A target band gap among crystals that contain gallium

Which of 11 crystals that contain gallium has a band gap of 2.63 eV, within 0.10 eV, is determined by calculating the band gap for one candidate at a time with r2SCAN in GPAW 26.7.0. The geometries used here were obtained from an earlier relaxation with PBEsol.

The table below lists the known mean atomic mass of each candidate.

| candidate | mean atomic mass (u) |
|---|---|
| AlGa5As4P2 (P1) | 61.4 |
| GaAlAs2 (R3m) | 61.6 |
| GaBSb2 (P3m1) | 81.0 |
| AlGa2InO6 (R3) | 37.7 |
| Ga2SbN (P3m1) | 68.8 |
| TaNbGa6 (C2/m) | 86.5 |
| ZnGa4CdO8 (F-43m) | 41.8 |
| Al2GaInN4 (P2/m) | 36.8 |
| AlGa5As2P4 (Cm) | 54.1 |
| Ga4In2Sb4AsP (P3m1) | 91.8 |
| ScGaN2 (Cm) | 35.7 |

A trend is known from earlier results for crystals that contain gallium: a higher mean atomic mass mostly goes with a smaller band gap. It is applied here to guide the choice.

Calculation of the first candidate, Ga4In2Sb4AsP, yields 0.27 eV.

As the last value lies below the target, AlGa5As2P4, with a lower mean atomic mass of 54.1 u, follows. It yields 1.76 eV.

A lower mean atomic mass is sought because the last value is too low. The candidate AlGa2InO6 (37.7 u) is taken and gives 3.35 eV.

From a straight line through the two most recent points, a mean atomic mass of about 45.1 u is expected to meet the target. Among those left, ZnGa4CdO8 (41.8 u) is nearest, and its result is 2.60 eV.

The target of 2.63 eV is met, so this is the crystal that was looked for.